The task is to find, among 17 crystals that contain niobium, one with a mean nearest-neighbour distance within 0.03 Å of 2.52 Å. Each candidate requires a separate PBE calculation in SIESTA.

For every candidate the mean atomic mass is available in advance:

| candidate | structure | mean atomic mass (u) |
|---|---|---|
| NbRh3 | Cu3Au type | 100.41 |
| HfNbCN | P4/mmm | 74.35 |
| NbGe3 | Pm-3n | 77.70 |
| TaNb2WSi4 | R3m | 82.87 |
| NbO2 | P4_2/mnm | 41.63 |
| NbP | rock salt | 61.94 |
| TiNbVN3 | C2/c | 38.96 |
| TiNbRe2 | C2/m | 128.30 |
| Nb5VSn2 | P-4m2 | 94.11 |
| LiNbO3 | P6_3 | 29.57 |
| TaNbN2 | P-6 | 75.47 |
| Ti7Nb2 | P-6m2 | 57.88 |
| NbWO4 | Cmmm | 56.79 |
| HfNbAlC | P-3m1 | 77.60 |
| TiNbW2O8 | Cmm2 | 53.04 |
| NbP | P6_3/mmc | 61.94 |
| KNbO3 | R-3 | 36.00 |

Among crystals that contain niobium, a higher mean atomic mass has in earlier results mostly gone with a larger mean nearest-neighbour distance. The choice of candidates follows this rule.

The first candidate is NbGe3, with a mean nearest-neighbour distance of 2.68 Å. Too high. Next: NbP (rock salt), with a lower mean atomic mass (61.94 u). Result: 2.54 Å. The tolerance is met, and this crystal is the one looked for. The search took two runs.